# Setting the density of TaAsO4 (Pnna) through the choice of share of As replaced by Sb

The aim is the share of As replaced by Sb that brings the density of TaAsO4 (Pnna) to 7.177 g/cm³, within 0.040 g/cm³. Calculations with PBE in the unnamed plane-wave code answer this. Computations were restricted to 0, 25, 50, 75 and 100 %.

The calculation at 50 % comes first and gives 6.824 g/cm³.

This falls short of the target, and a single point does not show which way to move. A run at 75 % gives 7.006 g/cm³.

From a straight line through the last two results, the target lies at about 98 %. We run at 100 %, the nearest setting available, and obtain 7.181 g/cm³.

This is within tolerance of the target, and the search ends.